Maximum zone-centre phonon frequency without LO shift among crystals of the CsCl type

The aim is to identify, among 13 crystals of the CsCl type, a crystal whose maximum zone-centre phonon frequency without LO shift is 148.5 cm⁻¹ within 7.0 cm⁻¹. Calculations with optB86b-vdW in VASP are performed on one candidate at a time. The mean nearest-neighbour distances of the candidates are known from previous calculations and are given below.

```
candidate  mean nearest-neighbour distance (Å)
MnZn                                      2.56
ScAg                                      2.95
ZrZn                                      2.87
ZnAg                                      2.73
AlCo                                      2.46
LiAu                                      2.68
FePd                                      2.62
AlRu                                      2.59
HfZn                                      2.84
ZnFe                                      2.51
LiZn                                      2.66
YMg                                       3.26
YCu                                       2.98
```

Among crystals of the CsCl type, previous calculations indicate that a larger mean nearest-neighbour distance generally accompanies a lower maximum zone-centre phonon frequency without LO shift. The search is directed accordingly.

The first calculation concerns ZrZn and yields a maximum zone-centre phonon frequency without LO shift of 176.9 cm⁻¹.

Because this value is above the target, the next calculation concerns YCu, whose mean nearest-neighbour distance is larger, at 2.98 Å. It returns 145.2 cm⁻¹.

The result matches the target of 148.5 cm⁻¹, so this crystal is the one sought, found after two runs.